**Identification of a crystal with a prescribed effective hole mass among crystals of space group Pm that contain nitrogen**

The task is to identify which of 11 crystals of space group Pm that contain nitrogen has an effective hole mass of 0.294 mₑ within 0.070 mₑ. Candidates are calculated one after another with PBEsol, using VASP.

Earlier calculations provide the minimum direct gap of every candidate, as summarised in the table below.

| candidate | minimum direct gap (eV) |
|---|---|
| Au2SeC2SN2 | 2.25 |
| NbZn2BiN4 | 1.09 |
| Ga7BN8 | 2.20 |
| ScAl4Ga3N8 | 3.02 |
| Si4GePbN8 | 1.64 |
| YAl2GaN4 | 2.67 |
| ScAlN2 | 0.65 |
| Ga3InN4 | 0.96 |
| ScAl3N4 | 3.72 |
| Ag2SeC2SN2 | 2.28 |
| Cu2SeC2SN2 | 2.08 |

The choice of the next candidate was guided by earlier results for crystals of space group Pm that contain nitrogen, according to which the effective hole mass mostly rises with the minimum direct gap.

The calculation for ScAl3N4, chosen as the first candidate, gives 2.995 mₑ. Since the value is too high, the search moves to a smaller minimum direct gap. For Ga3InN4, with 0.96 eV, 0.336 mₑ is obtained. As this value lies within the tolerance of the target, the search among the crystals was concluded with this candidate.